The mean nearest-neighbour distance of RuP2 (Pnnm) is to be brought to 2.2769 Å, within 0.0020 Å, by choosing the strain along [100] under uniaxial stress. The calculations use VASP with r2SCAN. Calculations can be done at 0, +1, +2 and +3 % and at no other setting.

Starting at 0 %, the result is 2.2722 Å. It is known that stretching a crystal usually moves its atoms apart. With the current value too low, the search continues at +2 %, which yields 2.2884 Å. A straight line through the two latest results crosses the target near +0.6 %. The closest available setting is +1 %, and it yields 2.2801 Å. Since 0 % and +1 % are neighbours and their results bracket 2.2769 Å without either falling within the tolerance, the search stops here. Of the two, +1 % is closer, at 2.2801 Å, and a straight line between them meets the target at about +0.6 %.